Screening crystals that contain cobalt for a crystal with a given density of states near the Fermi level

Which of 10 crystals that contain cobalt has a density of states near the Fermi level of 0.73 states/eV per atom, within 0.03 states/eV per atom? We calculate the density of states near the Fermi level one candidate at a time with RPBE in Quantum ESPRESSO. Here are the candidates with their known mean atomic masses:

```
candidate           mean atomic mass (u)
TiAl5CoW (P4/mmm)                   53.2
TiAl5CoMo (P4/mmm)                  42.2
TaCo2Ru (P4/mmm)                   100.0
TiTaAl5Co (P4/mmm)                  52.8
Co2AgSn (Heusler)                   86.1
MnCo (CsCl type)                    56.9
FeCo (CsCl type)                    57.4
CoRu (CsCl type)                    80.0
TiNbAl5Co (P4/mmm)                  41.8
ZrCo2Si2 (I4/mmm)                   53.1
```

For crystals that contain cobalt, earlier results show that the density of states near the Fermi level is mostly higher where the mean atomic mass is higher. We let this guide the search.

Candidate one: MnCo. Result: 0.97 states/eV per atom. That result is too high, so a crystal with a lower mean atomic mass comes next: TiAl5CoMo, whose mean atomic mass is 42.2 u. It gives 0.74 states/eV per atom. That matches the target within the tolerance. This crystal is the one we were looking for.